A step-by-step screen of films with (100) faces that contain oxygen for a wanted ionisation energy

Suppose we need a crystal with an ionisation energy of 5.716 eV, within 0.080 eV, and we have 9 films with (100) faces that contain oxygen to choose from. The ionisation energy is calculated with vdW-DF-C09 in SIESTA, one candidate at a time. The structures used here were not relaxed with the same method but had been relaxed beforehand with PBEsol.

Before we start, it helps to look at what earlier calculations tell us. The following table gives the band gap for each candidate.

```
candidate        crystal structure                     film  band gap (eV)
MgSiO3(100)                      –   12 Å, O at the surface          4.529
YNbO4(100)                    P2_1                    5.1 Å          2.680
SiGeO4(100)                P-42_1m                    8.6 Å          2.786
In2O3(100)                    Pbcn                    4.0 Å          0.867
VSnO4(100)                    Cmmm                    6.5 Å          0.389
Mg2Si2SO5(100)                   –   12 Å, S at the surface          2.525
SrHfO3(100)                 I4/mcm                   11.4 Å          4.009
Mg2Si2SeO5(100)                  –  12 Å, Se at the surface          0.835
Ba2SnPbO6(100)                   –    9 Å, O at the surface          0.333
```

We can let earlier results guide the search. Among films with (100) faces that contain oxygen, those with a larger band gap have mostly also shown a higher ionisation energy.

1. Our first choice is YNbO4(100). Its ionisation energy turns out to be 6.660 eV.
2. This is too high, so we next try a crystal with a smaller band gap: In2O3(100), whose band gap is 0.867 eV. It gives 6.055 eV.
3. Since the result is too high, the next candidate should have a smaller band gap. VSnO4(100), at 0.389 eV, gives 6.549 eV.
4. With VSnO4(100), the value went the wrong way, so the band gap cannot be the only thing that counts. The search goes on. To bring the value down toward the target, we pick a crystal with a smaller band gap, namely Ba2SnPbO6(100) with 0.333 eV. It yields 5.758 eV.

This crystal therefore meets the target of 5.716 eV within the tolerance, and the search stops after four runs.